## Looking for the right minimum direct gap among crystals that contain hafnium

Here we have 12 crystals that contain hafnium, and we want the one whose minimum direct gap is 2.88 eV, within 0.20 eV. We'll compute minimum direct gap candidate by candidate with HSE06@PBE in GPAW 26.7.0. The atomic positions and cells were relaxed with PBE+D3(BJ) first.

For guidance, this is the known mean atomic mass of each candidate:

| candidate | mean atomic mass (u) |
|---|---|
| ZrHfO4 (C2/m) | 56 |
| HfO2 (CdI2 type) | 70 |
| ZrHfSe4 (P2_1/m) | 98 |
| Zr2Hf2Se5S3 (P3m1) | 86 |
| HfS3 (P2_1/m) | 69 |
| HfS2 (P6_3mc) | 81 |
| Hf5SeS9 (P3m1) | 84 |
| ZrHf3Se4S4 (P3m1) | 89 |
| Hf2Se3S (P-3m1) | 104 |
| Hf4SeS7 (P3m1) | 85 |
| ZrHf2S6 (R-3) | 71 |
| Hf4Se5S3 (Cm) | 100 |

For crystals that contain hafnium, a higher mean atomic mass has mostly gone with a smaller minimum direct gap in earlier results, so that's a useful guide here.

The first candidate is Hf2Se3S, which gives 2.13 eV. This is too low. A crystal with a lower mean atomic mass is next. This is ZrHfSe4, with a mean atomic mass of 98 u. It gives 1.13 eV. So ZrHfSe4 took us further from the target, even though mean atomic mass said otherwise. Mean atomic mass is only a rough guide, and the search continues. Since the result is below the target, we pick Hf4SeS7 with its lower mean atomic mass of 85 u. That gives 1.76 eV. Since the result is below the target, we pick HfS2 with its lower mean atomic mass of 81 u. That gives 2.91 eV. So this is the crystal we were looking for.